Which strain along [11-20] under uniaxial stress gives Si6C (R3m) a volume per atom of 17.009 Å³, to within 0.010 Å³? PBEsol runs in VASP 6.6.1 settle this. Only the settings -2.25, -1.5, -0.75 and 0 % are available for runs.

The search starts at 0 %, which gives 17.139 Å³. The result so far is too high. As stretching a crystal usually gives it more volume, the search moves to -1.5 %, which yields 17.005 Å³. This matches the target of 17.009 Å³ within the tolerance, so the search ends after two runs. Interpolation between the runs puts exactly 17.009 Å³ at about -1.455 %.